## Finding the biaxial strain in its plane that gives ZrSnSe2S2 (single layer) a target band gap

This section determines the biaxial strain in its plane for which ZrSnSe2S2 (single layer) attains a band gap of 0.38 eV, to within 0.01 eV, using r2SCAN calculations in the unnamed plane-wave code. For this question, the available settings are -1, -0.5, 0, +0.5 and +1 %. Runs at any setting in between cannot be made.

At 0 %, the first run gives a value of 0.35 eV. This falls short of the target. To learn which way the setting has to go, a second run is made at -0.5 %, giving 0.32 eV.

The last two runs define a straight line that crosses the target at about +0.50 %. Of the available settings, +0.5 % is closest, and it yields 0.38 eV. This is within the tolerance, and the search ends here after three runs.